Tuning the volume per atom of NiRuGe2 (P2_1) by pressure

Goal: find the pressure that brings the volume per atom of NiRuGe2 (P2_1) to 13.541 Å³, give or take 0.060 Å³. Method: PBE, code: CP2K 2026.2. Calculations can be done at 0, 4, 8 and 12 GPa, and at no other setting.

Our first setting is 0 GPa. It gives 14.015 Å³. Our last value was too high, and since pressure lowers the volume per atom, we know where to look next. The run at 8 GPa gives 13.364 Å³. Fitting a straight line to the last two runs gives an estimate of about 5.8 GPa. We take 4 GPa, as close as we can get, and obtain 13.665 Å³. The search ends without a match. The target of 13.541 Å³ lies between the results for 4 GPa and 8 GPa, which are neighbouring settings, but neither result is within the tolerance. The closer one is 4 GPa, with 13.665 Å³. A straight line between the two results reaches the target at about 5.6 GPa.